We search 13 crystals of four elements for a volume per atom of 16.304 Å³, allowing 0.600 Å³. One candidate at a time is calculated with AM05 in SIESTA 5.4.2. The mean atomic mass of each candidate is already known and is listed below.

\begin{tabular}{lr}
\hline
candidate & mean atomic mass (u) \\
\hline
Ta2SbPS2 (Cm) & 96 \\
CaCoNiP2 (I-4m2) & 44 \\
SiGe3Sn2N8 (Pm) & 43 \\
NaLiTa2O6 (R3) & 49 \\
Pd3PtSi2Ge2 (Pm) & 89 \\
LaCuSO (P4/nmm) & 63 \\
Li2HfMoO6 (R3) & 38 \\
NaAgAu2O2 (Cmme) & 93 \\
Zn3Be2Se2S3 (R3m) & 47 \\
K2GeSnCl6 (Pm) & 48 \\
LaMg2NbO6 (C2/m) & 38 \\
BaLaBiCl8 (C2) & 70 \\
Sr2NiMoO6 (Fm-3m) & 43 \\
\hline
\end{tabular}

Earlier results hold a useful trend for crystals of four elements. Their volumes per atom mostly rise with their mean atomic masses, so a higher mean atomic mass points to a larger volume per atom, and this guides the choice.

First comes SiGe3Sn2N8, whose volume per atom is 13.312 Å³.

The result is too low. With a higher mean atomic mass of 49 u, NaLiTa2O6 is next and gives 11.402 Å³.

The result for NaLiTa2O6 moved away from the target, against the rule of thumb. So the mean atomic mass is not all that counts, and the search goes on. Since the value is too low, a crystal with a higher mean atomic mass comes next. That is BaLaBiCl8, at 70 u, and it yields 26.689 Å³.

This is too high, so the next candidate has a lower mean atomic mass: LaCuSO, at 63 u. It gives 16.408 Å³.

The match is within the tolerance, so the search over crystals is complete.